Our question: at what biaxial strain in the (0001) plane does the volume per atom of FePt (R-3m) reach 12.88 Å³, within 0.04 Å³? We answer it with PBEsol calculations in the unnamed code. Our choice is limited to -3, -2, -1 and 0 %. Any other setting is outside what we can compute.

Run one, at 0 %, gives 13.37 Å³. Physics tells us that stretching a crystal usually gives it more volume. The value is too high, so we step to −2 %. The result is 12.99 Å³. From a straight line through the last two results, we expect the target near −2.6 %. The nearest setting on offer is −3 %. There we get 12.81 Å³. Here we must stop. The results for −3 % and −2 % bracket the target of 12.88 Å³. Yet both miss the tolerance, and there is no setting between them. We report −3 % as the closest, with 12.81 Å³. Linear interpolation puts the target near −2.6 %.